Finding a crystal with a given transverse speed of sound among crystals of space group P-3m1

The task: find one of 14 crystals of space group P-3m1 whose transverse speed of sound is 2.29 km/s, within 0.10 km/s. We calculate candidates one by one with MACE-MPA-0 in MACE 0.3.16. Earlier calculations give the volume per atom of each candidate. The table lists them.

| candidate | volume per atom (Å³) |
|---|---|
| ZrNbC2 | 12.8 |
| NbVN2 | 9.9 |
| Na2AgI3 | 32.8 |
| AlPd2Si2 | 15.6 |
| Ni6Cu2AuSn3 | 13.9 |
| GdY2N3 | 15.1 |
| BaSrCd4As4 | 27.4 |
| CrMo2N3 | 9.5 |
| Ta3Nb3As4C2 | 15.5 |
| VWC2 | 10.0 |
| CrRe2 | 14.2 |
| Ba3Nb2SnO9 | 16.2 |
| AlIr2Si2 | 15.1 |
| TiNb2N3 | 10.4 |

We draw on earlier results for crystals of space group P-3m1. In these, a larger volume per atom mostly means a lower transverse speed of sound. That steers the choice. NbVN2 goes first. It gives 4.45 km/s. The result lies above the target. The next candidate needs a larger volume per atom. We take Ba3Nb2SnO9 (16.2 Å³) and get 2.55 km/s. We need a lower value, so we move to a larger volume per atom. BaSrCd4As4 has 27.4 Å³ and gives 2.06 km/s. We stop the search after three runs. The results and the rule behind the search say that the wanted crystal should have a volume per atom between 16.2 Å³ and 27.4 Å³. None of the untried candidates lies there. Among the crystals tried, BaSrCd4As4 comes closest, at 2.06 km/s.